# Searching crystals of three elements for a target maximum zone-centre phonon frequency without LO shift

Among 11 crystals of three elements, one with a maximum zone-centre phonon frequency without LO shift within 20.00 cm⁻¹ of 684.27 cm⁻¹ is sought. Calculations with PBEsol in VASP are run for one candidate at a time.

Each candidate's mean nearest-neighbour distance comes from earlier calculations and is shown in the following table.

```
candidate,mean nearest-neighbour distance (Å)
YNbO4 (I-4m2),2.01
Al5GaP6 (Pmm2),2.37
AlGa3P4 (Pmm2),2.36
ScIrSb (P-62m),2.72
AlGa4P5 (I-4m2),2.36
Ni3Pb2Se2 (R-3m),2.44
CsZnAs (P-6m2),2.89
Si5GeN8 (F-43m),1.83
Mg2SnO4 (I-42d),1.97
FeNiSi2 (Pmn2_1),2.26
NaLi2F3 (P2/m),2.09
```

Among crystals of three elements, a larger mean nearest-neighbour distance has mostly gone with a lower maximum zone-centre phonon frequency without LO shift in earlier results, and the search uses this as a guide.

Starting with Si5GeN8, the calculation gives 959.74 cm⁻¹. That is too high, so a crystal with a larger mean nearest-neighbour distance comes next: FeNiSi2, with 2.26 Å. It gives 496.98 cm⁻¹. A linear estimate from the last two results gives a mean nearest-neighbour distance of about 2.09 Å. With 2.09 Å, NaLi2F3 is the closest of the remaining crystals, and it yields 544.03 cm⁻¹. Since the value is below the target, a candidate with a smaller mean nearest-neighbour distance is chosen: Mg2SnO4, at 1.97 Å. Its result is 679.53 cm⁻¹. Here the search is complete. This is the crystal that matches 684.27 cm⁻¹.